A wanted density among crystals of space group P4/nmm that contain antimony

Goal: a density of 5.12 g/cm³, with a tolerance of 0.20 g/cm³. Candidates: 14 crystals of space group P4/nmm that contain antimony. Method: PET-OMat-S in UPET 0.3.1, one crystal per run.

For all candidates, the mean atomic mass is available beforehand:

```
candidate  mean atomic mass (u)
YMgBiSb                   111.0
MnPtSb                    123.9
BaCdSbF                    97.6
Sc2Sb                      70.6
NaZnSb                     70.0
MgScBiSb                  100.0
Hf2Sb                     159.6
SmCoSbF                    87.5
NaCdSb                     85.7
Na2LaBiSb                 103.1
LiMgSb                     51.0
LaAgSb2                   122.6
NaHgSb                    115.1
LaPdSb2                   122.2
```

In earlier results on crystals of space group P4/nmm that contain antimony, mean atomic masses and densities mostly rise together: a higher mean atomic mass, a higher density. That guides the choice.

A first run on LiMgSb returns a density of 3.92 g/cm³.

To bring the value up, the next candidate has a higher mean atomic mass: NaZnSb (70.0 u). It returns 4.62 g/cm³.

A straight line through the last two results puts the target at a mean atomic mass of about 83.6 u. Closest among those left is NaCdSb (85.7 u), which gives 5.01 g/cm³.

That matches 5.12 g/cm³ within the tolerance, so this is the crystal.